We look for a crystal among 11 crystals of three elements with a mean nearest-neighbour distance of 2.5706 Å. A deviation of up to 0.0200 Å is accepted. Each candidate is calculated separately with GPAW 26.7.0 at the r2SCAN+D3(BJ) level. The mean atomic mass is already known for every candidate. It is listed below.

| candidate | structure | mean atomic mass (u) |
|---|---|---|
| LiInS2 | I-42d | 46.47 |
| CsPbCl3 | cubic perovskite | 89.29 |
| BeCd2Se3 | P3m1 | 78.46 |
| In2TeSe | R3m | 109.05 |
| ZrHfS4 | P3m1 | 66.33 |
| WTeS | P-6m2 | 114.50 |
| Al3BN4 | P-43m | 18.47 |
| Sn2CS2 | I4/mmm | 62.71 |
| Sb4SeS | P-3m1 | 99.68 |
| ZnCdTe2 | P-4m2 | 108.25 |
| ZrTeSe | P6_3mc | 99.27 |

We pick candidates using earlier results for crystals of three elements. In that group, mean atomic masses and mean nearest-neighbour distances mostly rise together.

1. The search begins with Al3BN4, which gives 1.7350 Å.
2. Since the value is too low, we look for a higher mean atomic mass. CsPbCl3 has 89.29 u. It gives 3.0483 Å.
3. From a linear estimate, the target sits at a mean atomic mass of about 63.53 u. Sn2CS2 (62.71 u) is the closest candidate left. We get 2.3902 Å.
4. A linear estimate from the last two points suggests a mean atomic mass near 70.00 u. The closest remaining crystal is ZrHfS4, at 66.33 u. The result is 2.5513 Å.

This crystal matches the target within the tolerance. The search is done.